This part looks for a crystal among 12 crystals of space group I-4 whose band gap is 2.57 eV, with a tolerance of 0.10 eV. Candidates are calculated one after the other with PBEsol, using VASP 6.6.1.

The table below lists the volume per atom of each candidate, taken from earlier calculations.

```
candidate    volume per atom (Å³)
ZnInCdCuS4                 21.306
ZnCdC4S4N4                 20.329
LiGaHg2Te4                 31.599
NaLi3H8N4                   8.816
ScGaCu2Se4                 22.563
ZrSiGePbO8                 10.553
LiZnPTe4                   30.235
CdGePbS4                   27.176
LaScAlInO6                 11.388
ZnCuAgSiSe4                22.170
AlNO4                      10.909
LiAlGeO4                   12.198
```

For crystals of space group I-4, previous calculations suggest that a larger volume per atom usually goes together with a smaller value of the band gap. The search made use of this trend. The first candidate is ZnInCdCuS4, and its band gap comes out as 0.52 eV. The value is too low. The next choice is therefore LaScAlInO6, which has a smaller volume per atom of 11.388 Å³, and its result is 1.89 eV. The result lies below the target, so NaLi3H8N4 is tried next, as its volume per atom is smaller (8.816 Å³). It gives 2.62 eV. This is within the tolerance of the target, so this crystal is the one that was looked for.